**Matching a prescribed minimum direct gap within crystals that contain nitrogen**

Calculations with r2SCAN in GPAW, carried out for one candidate at a time, are used to find which of 12 crystals that contain nitrogen has a minimum direct gap of 5.2 eV within 0.1 eV.

Values of volume per atom for the candidates, obtained in earlier calculations, are collected in the table below.

| candidate | structure | volume per atom (Å³) |
|---|---|---|
| Ga5As3N2 | C2 | 17.54 |
| Al2InP2N | I-4m2 | 17.85 |
| GeSnN2 | Ima2 | 13.91 |
| ScAlInN3 | Imm2 | 10.85 |
| TaPbNO2 | P4/mmm | 13.31 |
| AlBN2 | P-4m2 | 8.08 |
| YScAlN3 | P3m1 | 11.40 |
| AlBN2 | Pmc2_1 | 8.06 |
| AlGa3P3N | R3m | 17.87 |
| Al3InN4 | Pm-3m | 9.63 |
| Sr2ZnN2 | I4/mmm | 19.04 |
| LaScAlN3 | P3m1 | 12.46 |

In earlier work on crystals that contain nitrogen, crystals with a larger volume per atom were mostly found to have a smaller minimum direct gap. The search uses this tendency to select candidates.

The search begins with YScAlN3, whose minimum direct gap comes out as 2.0 eV.

As the result falls short of the target, the next candidate has a smaller volume per atom. This is AlBN2 (Pmc2_1), at 8.06 Å³, which gives 5.2 eV.

The result matches the target of 5.2 eV within the tolerance, so this is the crystal that was looked for.